Using PBE+U in VASP, I searched for the pressure at which BaSrCoNiO5 (Pmmm) has a lattice parameter a of 3.795 Å, within 0.004 Å. Calculations are possible at 0, 2, 4 and 8 GPa only, and at no other setting.

My first run was at 8 GPa, and the result is 3.730 Å. The current value is too low. From physics, pressure usually shortens the lattice parameters. The next setting is therefore 2 GPa, and there the value is 3.787 Å.

The last step went the right way but not far enough, so I ran 0 GPa, further on. It gives 3.808 Å. Neither 0 GPa nor 2 GPa gives a result within the tolerance, although 3.795 Å lies between the two, and no setting lies between them. I report 2 GPa as the closest, at 3.787 Å. A straight line through both results meets 3.795 Å at about 1.2 GPa.

The following table repeats each run described above, in the sequence in which it was made.

```
pressure (GPa)  a (Å)
8               3.730
2               3.787
0               3.808
```